**Setting the effective electron mass of BP (P6_3/mmc) with the biaxial strain in the (0001) plane: a worked example**

Our task concerns BP (P6_3/mmc). We look for the biaxial strain in the (0001) plane at which its effective electron mass is 0.456 mₑ, within 0.005 mₑ. The calculations use rev-vdW-DF2 and run in VASP. Keep in mind that only a few settings are available. They are -1.5, -0.75, 0, +0.75 and +1.5 %.

Our starting point is +1.5 %. There the calculation gives 0.554 mₑ. The first run sat at one end of the range of settings, and its result came out too high. That leaves settings on one side only. The next run, at +0.75 %, gives 0.526 mₑ. The result got closer to the target. It still has not reached it. We go on to 0 % and get 0.501 mₑ. A straight line through the two latest points crosses the target at roughly -1.35 %. So we go to -1.5 %, the nearest setting. This gives 0.459 mₑ. This is within the tolerance. So the search stops here.